The target for ZrPb3O5 (I4/mcm) is a volume per atom of 15.0 Å³, within 0.1 Å³. The setting to find is the pressure, and PBEsol calculations in GPAW are used for it. Calculations can be done at 0, 1.5, 3 and 6 GPa and at no other setting.

Run one is at 3 GPa and yields 15.4 Å³. The value so far is too high. Since pressure lowers the volume per atom, the next setting to try is 6 GPa. It gives 14.9 Å³. That matches 15.0 Å³ within the tolerance, so no more runs are needed.